# The biaxial strain in the (0001) plane at which Li2TaNbO6 (R-3) attains a given minimum direct gap

For Li2TaNbO6 (R-3), the aim is a minimum direct gap of 2.970 eV, within 0.009 eV, by adjusting the biaxial strain in the (0001) plane. Each run is calculated with PBEsol in VASP 6.6.1. Calculations are available only at -2, -1, 0, +1 and +2 %.

The first run, at +2 %, gives 2.880 eV. The value from the first run, made at an extreme setting, lies below the target. With the search thus confined to one side, +1 % follows and gives 2.925 eV. A straight line through the last two runs reaches the target at about 0.0 %. The nearest available setting, 0 %, gives 2.972 eV. The search thus ends after three runs, the target of 2.970 eV being met within the tolerance.